The aim is to identify, among 12 crystals that contain calcium, a crystal whose minimum direct gap is 5.503 eV to within 0.100 eV. Candidates are calculated one after another with PBE0@PBE using GPAW. The geometries used here were obtained from an earlier relaxation with PBEsol. For every candidate, the mean atomic mass is available in advance, as shown here.

```
candidate   structure  mean atomic mass (u)
CaZnC2O6          R-3                  22.5
CaMgTe2          P3m1                  79.9
CaZnO2           P3m1                  34.4
Ca3BiN          Pm-3m                  68.6
Ca2PbO4          Pbam                  50.2
SrCaHf2O6        Pmm2                  58.1
K2Ca2BrCl5       Cmmm                  41.6
SrCaO2           Pnma                  39.9
CaHf2PbO6        P4mm                  70.0
CaMgAl4O8       F-43m                  21.5
CaZnO2          P-4m2                  34.4
Na2CaSe2         Ibam                  48.8
```

Among crystals that contain calcium, a higher mean atomic mass has mostly gone with a smaller minimum direct gap in earlier results, and the search uses this as a guide.

CaZnC2O6 is taken first. Its minimum direct gap comes out as 8.018 eV.

As the result exceeds the target, the next candidate should have a higher mean atomic mass. Ca2PbO4, with 50.2 u, yields 3.727 eV.

A linear estimate from the last two results places the target near a mean atomic mass of 38.7 u. The closest remaining candidate is SrCaO2, at 39.9 u, which yields 5.503 eV.

As the result falls within the tolerance, this crystal is the one the search was for.